The question is at which pressure the lattice parameter c of ZrWMo4N6 (P3m1) reaches 17.440 Å, within 0.005 Å. We answer it with PET-OMat-S calculations in UPET. Any run has to use one of 0, 2, 4 and 8 GPa. Settings in between are not available.

The first run, at 0 GPa, gives 17.465 Å. The current value is too high, and pressure usually shortens the lattice parameters. So the next run uses 2 GPa. The result is 17.440 Å. This is close enough to 17.440 Å, within the tolerance. The search ends after two runs.